We seek, among 15 crystals that contain sulfur, a crystal with a minimum direct gap of 2.823 eV. A deviation of 0.060 eV is accepted. Each candidate is calculated separately with HSE06@PBE, using GPAW. The crystal structures had been relaxed beforehand with LDA. The table gives the mean atomic mass of each candidate. These values are known in advance.

| candidate | structure | mean atomic mass (u) |
|---|---|---|
| Zr2SN2 | P6_3/mmc | 49 |
| CaZnSeS | P3m1 | 54 |
| Ga2S3 | Cc | 47 |
| Ag3AuS2 | R32 | 97 |
| Na5LiS6 | Amm2 | 26 |
| Zn3SeS2 | Imm2 | 57 |
| NaTaSO2 | P4/mmm | 54 |
| Zn8Te2Se3S3 | P3m1 | 69 |
| K2S | antifluorite | 37 |
| SnS2 | I-42d | 61 |
| Mg3Cd4HgS8 | Pm | 61 |
| CsNa5S6 | Amm2 | 37 |
| Cs2Zn2Sb2SeS5 | Cm | 73 |
| Al2GaInS6 | Cm | 43 |
| ZnCdHgS3 | Imm2 | 79 |

We draw on earlier results for crystals that contain sulfur. In these, a higher mean atomic mass usually comes with a smaller minimum direct gap. The search is guided accordingly.

First, NaTaSO2 is calculated. Its minimum direct gap is 2.603 eV. The value is too low. A lower mean atomic mass is called for, so Ga2S3 comes next (47 u). The result is 3.065 eV. On a linear estimate, the target corresponds to a mean atomic mass of about 51 u. The nearest remaining candidate is Zr2SN2, with a mean atomic mass of 49 u. It yields 2.792 eV. The search is complete after three runs. This is the crystal sought.